This section determines the strain along [010] under uniaxial stress at which PtGe (Pnma) has a transverse strain of -0.8 %, within 0.1 %, using PBEsol in SIESTA. For this search, the permitted settings are -2, -1, +1 and +2 % and no others.

Starting at -2 %, the calculation yields 0.9 %. So far the value is too high. Since a crystal that is stretched in one direction usually shrinks across it, the next setting lies on the side that corrects this, and -1 % gives 0.5 %. From a linear estimate through the last two runs, the target lies at about +2.2 %. The closest setting, +2 %, gives -0.8 %. This lies within the tolerance, and the search ends here.